For Sc (hcp), we search for the pressure that brings the Young's modulus to 98 GPa, allowing a deviation of 1 GPa. All runs use PBEsol in VASP 6.6.1. Only the following settings are available for runs: 0, 2, 4 and 6 GPa.

At 2 GPa, the starting point, the result is 92 GPa. We are below the target and do not yet know in which direction the value rises, so a second run is made at 6 GPa. It yields 102 GPa. From a straight line through the last two points we estimate 4.4 GPa. The closest setting available is 4 GPa, giving 97 GPa. We have reached the target of 98 GPa within the tolerance, which ends the search.